Finding the biaxial strain in the (001) plane that gives CrPO4 (Cmcm) the wanted volume per atom

To find at which biaxial strain in the (001) plane the volume per atom of CrPO4 (Cmcm) comes to 10.600 Å³, within 0.040 Å³, we ran calculations with r2SCAN in VASP 6.6.1. The available settings are limited to -3, -1.5, 0, +1.5 and +3 %, and no runs are possible between or beyond them.

We start at +1.5 %, which gives 10.477 Å³. So far the result is too low. It is known that stretching a crystal usually gives it more volume, and this points to +3 % as the next setting. That run gives 10.670 Å³. Between +1.5 % and +3 %, two adjacent settings, the result passes through 10.600 Å³, yet neither setting lands within the tolerance. The closest result is 10.670 Å³, from +3 %. A linear estimate places 10.600 Å³ at roughly +2.5 %.